### Matching a required effective electron mass within a set of crystals of space group P4/mmm

Candidates: 14 crystals of space group P4/mmm. Wanted: an effective electron mass of 0.612 mₑ, allowing 0.020 mₑ. Each is calculated in turn with PBE in the unnamed plane-wave code. Previously calculated minimum direct gap per candidate:

```
candidate,minimum direct gap (eV)
Ca3PbF8,4.7
BaSrHf2O6,3.9
CaSn2PbO6,2.2
Ca2ZrHfO6,3.7
Ba2ZrTiO6,2.3
Ba2ZrPbO6,0.6
MgHfAl2O6,2.9
HfAl2PbO6,3.0
CaZr2SnO6,2.6
BaCaSn2O6,1.0
KLaZr2O6,3.3
LiGe2BiO6,1.7
YScAl2O6,2.5
LiZr2BiO6,2.4
```

In earlier results for crystals of space group P4/mmm, a larger effective electron mass was mostly found together with a larger minimum direct gap. This steers the choice.

1. Run 1: HfAl2PbO6, with an effective electron mass of 0.498 mₑ.
2. Since the last result is too low, tried KLaZr2O6 (a larger minimum direct gap, 3.3 eV) and got 0.621 mₑ.

Match found: this is the crystal that was looked for. Search closed.